We searched 11 crystals that contain germanium for one with a band gap of 4.010 eV, within 0.200 eV, calculating the band gap of each candidate in turn with HSE06@PBE in GPAW. Structural relaxation had been carried out earlier with r2SCAN, and the relaxed structures were used as given. The mean atomic mass of each candidate was already known and is listed below.

| candidate | mean atomic mass (u) |
|---|---|
| In2Ge2O7 (C2/m) | 44 |
| GeSn2N4 (P2_1/m) | 52 |
| GeC3O8 (C2) | 20 |
| Ca2Ge (Pnma) | 51 |
| HfGeO4 (P-4m2) | 53 |
| SiGe2 (C222_1) | 58 |
| Ge3PbTe4 (Cm) | 117 |
| Li2MoGeO6 (R-3) | 28 |
| CaMgGe4O10 (P1) | 32 |
| Si3GeN4O2 (P1) | 24 |
| ZrSi2Ge4SnO16 (Cm) | 34 |

We used a trend seen in earlier results for crystals that contain germanium: a higher mean atomic mass mostly went with a smaller band gap. The calculation for the first candidate, In2Ge2O7, gave 3.753 eV. That was too low, so a crystal with a lower mean atomic mass came next: CaMgGe4O10, whose mean atomic mass was 32 u. It gave 4.458 eV. The last two results, joined by a straight line, suggested a mean atomic mass of about 40 u. The next run was therefore for ZrSi2Ge4SnO16, at 34 u, and gave 3.998 eV. With this result close enough to 4.010 eV, the search among the crystals was complete.